## Which of the crystals of space group P3m1 has the density of states near the Fermi level I want?

My aim was a crystal with a density of states near the Fermi level of 0.698 states/eV per atom, within 0.040 states/eV per atom, chosen from 16 crystals of space group P3m1. I calculated each candidate's density of states near the Fermi level in turn with PW91 in VASP.

I started from the known mean atomic mass of each candidate:

| candidate | mean atomic mass (u) |
|---|---|
| HfMoCN | 75.11 |
| ZrHfVO6 | 46.29 |
| GeSn4C3 | 72.94 |
| AgRhRu2 | 103.23 |
| CaAl2GaAs | 47.74 |
| GaAuSe2 | 106.16 |
| HfTiVN3 | 53.22 |
| HfMoCO | 75.61 |
| HfTiWN3 | 75.37 |
| HfTiRuN3 | 61.57 |
| TaSnPbC | 129.72 |
| TiSnPbC | 96.45 |
| Ni2AgRh | 82.04 |
| HfTiMoN3 | 60.72 |
| HfMoPC | 79.36 |
| Si3Ge2C | 40.25 |

Among crystals of space group P3m1, earlier results suggest that a higher mean atomic mass mostly goes with a higher density of states near the Fermi level. That gave me a way to choose. The first candidate is HfMoCN, and its density of states near the Fermi level comes out as 0.368 states/eV per atom. Since the value is too low, I chose TiSnPbC, with a mean atomic mass of 96.45 u, which is higher. The result is 0.636 states/eV per atom. Fitting a straight line to the last two results suggests a mean atomic mass of about 101.39 u. The nearest remaining candidate, AgRhRu2 with 103.23 u, gives 1.130 states/eV per atom. The window I ended up with runs from 96.45 u to 103.23 u. That is where the mean atomic mass of the crystal I wanted ought to fall, given the rule I followed and the numbers from three runs. But none of the candidates I had yet to try has a mean atomic mass inside it. The closest was TiSnPbC, at 0.636 states/eV per atom.